At which strain along [11-20] under uniaxial stress does the volume per atom of GaInTeSe (P-6m2) reach 29.88 Å³, within 0.03 Å³? We answer this with PBE+D3(BJ) calculations in VASP 6.6.1. The calculations can be set up for the following settings and no others: 0, +1.2, +2.4 and +3.6 %.

The first run, at 0 %, gives 29.69 Å³.

The value so far is too low. Since stretching a crystal usually gives it more volume, the next run uses +2.4 %. It gives 30.03 Å³.

From the last two runs, a linear estimate gives roughly +1.3 %. The nearest setting is +1.2 %, with a result of 29.87 Å³.

This falls within the tolerance. The search is complete after three runs.